Matching a target minimum direct gap within sheets that contain selenium

The question is which of 13 sheets that contain selenium has a minimum direct gap of 0.91 eV, within 0.04 eV. The minimum direct gap is calculated with rev-vdW-DF2 in CP2K, one candidate at a time. The following table gives, for each candidate, the mean nearest-neighbour distance obtained in earlier calculations.

| candidate | form | mean nearest-neighbour distance (Å) |
|---|---|---|
| In2BiSbTe3Se3 | single layer | 2.810 |
| GeBi2Te3Se | single layer | 3.010 |
| InSe | turned 180°, Se over a hollow | 2.688 |
| In2TeSe | 3 layers | 2.783 |
| YGeSbSe4 | single layer | 2.719 |
| PtSnSe3S | 2 layers | 2.528 |
| Sn2SeS3 | 2 layers | 2.643 |
| GeSe | single layer | 2.558 |
| WMoSe3S | 2 layers | 2.479 |
| ZrSeS | single layer | 2.615 |
| WSe2 | 4 layers | 2.553 |
| GaInTeSe | single layer | 2.662 |
| HfSeS | single layer | 2.588 |

Within sheets that contain selenium, previous results suggest that a larger mean nearest-neighbour distance usually comes with a smaller minimum direct gap, so the mean nearest-neighbour distance serves as a guide. Starting with WSe2, the calculation gives 1.52 eV. The value is too high, which points to a larger mean nearest-neighbour distance. The next choice, In2TeSe at 2.783 Å, yields 0.56 eV. A linear estimate through the previous two points places the target at a mean nearest-neighbour distance near 2.699 Å. Of the untried candidates, InSe with 2.688 Å lies closest and comes out at 0.91 eV. The result lies within the allowed deviation from the target, and this crystal ends the search.